## Reaching a chosen strain normal to the plane in AlFe (CsCl type) by adjusting biaxial strain in the (110) plane

Calculations with MACE-MPA-0 in MACE are used to determine the biaxial strain in the (110) plane at which the strain normal to the plane of AlFe (CsCl type) comes to 0.4 %, within a tolerance of 0.1 %. A run is possible at each of -2, -1, +1 and +2 %, and these are the only settings we can use.

The first run, at +2 %, gives -0.8 %. The result up to this point is too low. It is known that a crystal that is stretched in a plane usually gets thinner across it, so the setting has to be shifted accordingly, and with -1 % the calculation gives 0.4 %. This lies within the tolerance of the target, so the search ends here.